At which pressure does Mg (hcp) reach a Fermi velocity of 10.305 ×10⁵ m/s, within 0.008 ×10⁵ m/s? We determine this by PBEsol calculations with Quantum ESPRESSO 7.5. For this question, only the settings 0, 0.5, 1 and 2 GPa are open to us in the runs.

The first run, at 0 GPa, gives 10.371 ×10⁵ m/s. Because the opening run was made at an extreme setting and already gave a value that is too high, the search can only move in one direction. We continue with 1 GPa, which yields 10.329 ×10⁵ m/s.

From a linear estimate through the two most recent runs, the target should lie at about 1.57 GPa. The next run is at 2 GPa, the nearest available setting, and gives 10.291 ×10⁵ m/s. Result of the search: no setting found. Neighbouring settings 1 GPa and 2 GPa give values on either side of the target of 10.305 ×10⁵ m/s, and both are outside the tolerance. Closest setting: 2 GPa, at 10.291 ×10⁵ m/s. Linear estimate for the target: about 1.63 GPa.